We want the thickness of a film with (110) faces at which InRh (CsCl type) has a surface energy of 1.29 J/m². A deviation of up to 0.01 J/m² is acceptable. The calculations use PBEsol in VASP. Only the settings 6.8, 9, 11.3 and 13.5 Å are open to us.

We begin at 11.3 Å. The result is 1.25 J/m². This value is too low. One run does not show which way to go. So a second run is made at 6.8 Å, and it gives 1.31 J/m². Between 6.8 Å and 11.3 Å the value crosses the target. So we choose 9 Å next, which gives 1.29 J/m². The target was 1.29 J/m². This result lies within the tolerance, so we stop after three runs.